Goal: find the biaxial strain in the (0001) plane at which the density of MgCdTeS (P3m1) reaches 4.08 g/cm³, within 0.01 g/cm³. Calculations with PW91 in VASP answer this. The settings open to us are limited to 0, +1, +2 and +3 %.

At 0 % the result is 4.13 g/cm³. Stretching a crystal usually lowers its density. With the current value too high, that points to +2 %, which gives 4.04 g/cm³. A straight line through the last two runs reaches the target at about +1.1 %. The nearest available setting is +1 %, which gives 4.08 g/cm³. The search ends with this run, as the result lies within the tolerance.